**Target effective electron mass within crystals that contain oxygen**

Candidates are calculated one after another until one has an effective electron mass of 0.64 mₑ, within 0.02 mₑ. The pool holds 13 crystals that contain oxygen. The method is PBE+D3(BJ) in CP2K. The crystal structures had been relaxed beforehand with PBE. Earlier calculations give the band gap of each candidate. The table lists these values.

| candidate | structure | band gap (eV) |
|---|---|---|
| Na7AgB4O10 | P1 | 2.69 |
| InP3O9 | Cc | 4.29 |
| Al4Si2GeSnO14 | Cm | 2.93 |
| Li6MgO4 | P6_3mc | 4.23 |
| Ga2CdO4 | spinel | 1.58 |
| K2O | P-3 | 1.74 |
| Zn3GaInO6 | R3m | 0.94 |
| SiGe3N4O2 | P1 | 3.10 |
| Mg3Zn2O5 | C2/m | 2.49 |
| Al3InO6 | R3 | 3.47 |
| ZnGeO3 | C2/c | 2.09 |
| Ca2MgZn3O6 | R3 | 1.71 |
| Li7AgO4 | R-3m | 2.15 |

Earlier results for crystals that contain oxygen show a trend. Those with a larger band gap mostly have a larger effective electron mass. This guides the choice of candidate.

Candidate one is Zn3GaInO6. The calculated value is 0.17 mₑ. The result falls short. Next comes Al3InO6, with a larger band gap of 3.47 eV. The calculation gives 0.35 mₑ. The value is too low. The search moves to a larger band gap. For InP3O9, with 4.29 eV, the result is 0.64 mₑ. The target of 0.64 mₑ is met by InP3O9, with 0.64 mₑ. The search used three runs.